## FeCo2Ni (C2/m) and strain along [010] under uniaxial stress: a step-by-step search for a wanted Fermi velocity

Suppose we want the Fermi velocity of FeCo2Ni (C2/m) to be 2.73 ×10⁵ m/s, within 0.01 ×10⁵ m/s. At which strain along [010] under uniaxial stress does this happen? We find out through calculations with PBE, run in GPAW 26.7.0. Only -1.5, 0, +1.5 and +3 % are available as settings for the runs, and any answer must be chosen from among them.

The first run is made at 0 % and gives a value of 2.70 ×10⁵ m/s.
This is too low, but from a single run we cannot yet tell which way to go, so we make a second run at -1.5 %. It gives 2.73 ×10⁵ m/s.
This is close enough to 2.73 ×10⁵ m/s to count as a match, so no further runs are needed. In total we made two runs.